At what share of Zn replaced by Mg does the volume per atom of ZnO (zinc blende) come to 12.351 Å³, within 0.005 Å³? Calculations with PET-OMat-S in UPET 0.3.1 provide the answer. Only a fixed set of settings could be run, namely 0, 25, 50, 75 and 100 %.

The first run, at 100 %, gave 12.288 Å³. At the extreme setting used first, the result came out too low. This left settings on one side only, and the following run, at 50 %, gave 12.309 Å³.

The last step went the right way but not far enough, so I continued to 25 %, which gave 12.349 Å³. This falls within the tolerance, and the search was complete.